Task: find the thickness of a film with (100) faces at which ZnGeN2 (Pna2_1) has a minimum direct gap of 1.577 eV, within 0.020 eV. The runs use LDA in GPAW 26.7.0. We can run the calculation at 5.4, 8.1, 10.8 and 13.5 Å only.

We begin at 10.8 Å and get 1.105 eV.
Too low, and one run gives no direction. A second run follows at 8.1 Å. It gives 1.163 eV.
The last step went the right way, but not far enough. The next run is at 5.4 Å, further on. It gives 1.585 eV.
This is within the tolerance of the target value. We stop here after three runs.

Here are all the runs, in the order in which they were made.

```
thickness (Å),minimum direct gap (eV)
10.8,1.105
8.1,1.163
5.4,1.585
```